Suppose we need the volume per atom of YCu (CsCl type) to be 21.140 Å³, within 0.100 Å³. Calculations with PBE in ABINIT tell us which share of Cu replaced by Au achieves this. Calculations are available only at the following settings: 0, 33.3, 66.7 and 100 %.

At 100 %, the first run gives 23.395 Å³. Starting at the limit of the range, the first run gave too high a value. The remaining settings all lie on one side of it. Of these, 33.3 % comes next. Its run gives 21.974 Å³. That moved in the right direction without reaching the target. A run further on, at 0 %, gives 21.084 Å³. Since this agrees with 21.140 Å³ within the tolerance, the search is complete after three runs.

For reference, all of the runs discussed so far are collected in the following table in the order in which they were made.

| share replaced (%) | volume per atom (Å³) |
|---|---|
| 100 | 23.395 |
| 33.3 | 21.974 |
| 0 | 21.084 |